**Tuning CsCuO (Cmcm) to a set distance to the site's neighbours through the share of O replaced by F**

This entry searches for the share of O replaced by F at which CsCuO (Cmcm) has a distance to the site's neighbours of 1.9831 Å, within 0.0040 Å. All runs use MACE-MPA-0 in MACE 0.3.16. Runs are available only at 0, 8.33, 12.5 and 25 %.

First run: 0 %, giving 1.8395 Å. The first run sat at an extreme setting and came out too low. That leaves settings on one side only. 8.33 % is next. It gives 1.9813 Å. This is within the tolerance. The search ends.